**Finding a match in formation energy among crystals of space group Cmcm that contain silicon**

The goal is to find, among 10 crystals of space group Cmcm that contain silicon, a crystal whose formation energy is −0.707 eV/atom to within 0.020 eV/atom. The formation energy was computed with PBE in VASP 6.6.1, candidate by candidate.

These are the volume per atom values from earlier calculations, one per candidate:

| candidate | volume per atom (Å³) |
|---|---|
| LaNiSi2 | 18.11 |
| Nd3Ni2Si3 | 20.16 |
| Tm3Fe2Si3 | 17.60 |
| YSi | 21.67 |
| YCr6SiGe5 | 14.25 |
| Sm3Co2Si3 | 19.27 |
| TbMn2OsSi4 | 14.39 |
| Zr3Ni2Si3 | 15.70 |
| SmNi2SiC | 13.78 |
| Ho2CoSi3Ge | 18.63 |

Among crystals of space group Cmcm that contain silicon, the earlier data show volume per atom and formation energy mostly moving in opposite directions: a larger volume per atom usually means a lower formation energy. The choice of candidates follows that. First up: Sm3Co2Si3, with a formation energy of −0.662 eV/atom. That's above the target. Next is Nd3Ni2Si3, whose volume per atom is larger at 20.16 Å³, and it gives −0.703 eV/atom. It's within the tolerance, so this is the one. Total: two runs.